Using r2SCAN in VASP, we calculate the maximum gap near the Fermi level of 14 point defects in crystals that contain magnesium one by one until we find a maximum gap near the Fermi level of 3.32 eV within 0.10 eV.

Earlier calculations give the distance to the site's neighbours of each candidate, as listed in the table below.

```
candidate	crystal structure	defect	mean distance to neighbours (Å)
Mg2Zn3O5	Cm	25% Au	2.27
Mg3ZnGe2O8	R-3m	In-doped, cell of 28 atoms	2.03
MgSnAsP	I2_12_12_1	Te-doped, cell of 32 atoms	2.83
MgZn2O3	P3m1	Cu-doped, cell of 24 atoms	1.99
MgGa2SnAs4	I-42m	Ge-doped, cell of 32 atoms	2.53
MgCd3Se2S2	Cmm2	Cu-doped, cell of 32 atoms	2.37
MgF2	P3_121	5.56% O	1.95
CaMgF4	I4_1md	Al-doped, cell of 24 atoms	1.84
MgZnCd3Te5	R3m	Bi-doped, cell of 30 atoms	2.87
MgZnCd2Se4	Amm2	Al-doped, cell of 32 atoms	2.43
MgZnW2O8	P2	Cl-doped, cell of 24 atoms	2.34
MgHgTeSe	P3m1	11.1% Al	2.59
MgZnSn4O10	Amm2	10% N	2.22
Ca3LiMgB3N6	R-3m	C-doped, cell of 28 atoms	1.42
```

Earlier results for point defects in crystals that contain magnesium show that those with a larger distance to the site's neighbours mostly have a smaller maximum gap near the Fermi level. We use this to decide which candidate to try next. We start with Mg2Zn3O5 with 25% Au and obtain 0.74 eV. As the value falls short of the target, the next candidate is chosen with a smaller distance to the site's neighbours. This is Al-doped CaMgF4 (1.84 Å), which yields 6.63 eV. A linear estimate from the last two points suggests a distance to the site's neighbours near 2.08 Å. The closest remaining candidate is In-doped Mg3ZnGe2O8, at 2.03 Å, which gives 2.59 eV. The linear estimate through the last two points is a distance to the site's neighbours of about 2.00 Å. We calculate Cu-doped MgZn2O3, whose distance to the site's neighbours of 1.99 Å is closest, and get 0.78 eV. Against the expected trend, Cu-doped MgZn2O3 takes us further from the target. The distance to the site's neighbours alone does not decide the outcome, and we go on. With the value too low, the next choice is MgF2 with 5.56% O, which has a smaller distance to the site's neighbours of 1.95 Å and gives 3.28 eV. This crystal matches the target of 3.32 eV, and the search ends after five runs.